Using PBE in VASP 6.6.1, the pressure was adjusted from run to run to bring the birefringence of HfTiO4 (I-4m2) to -0.1573, within 0.0009. The available settings are limited to 0, 5, 10 and 15 GPa.

A first calculation at 0 GPa returns -0.1459. The first run used a setting at one end of the available range, and its value was too high. Only settings on one side therefore remain, and the next is 10 GPa, which gives -0.1574. That lies close enough to -0.1573, and the search stops after two runs. Between the runs, an interpolated estimate for exactly -0.1573 is 9.91 GPa.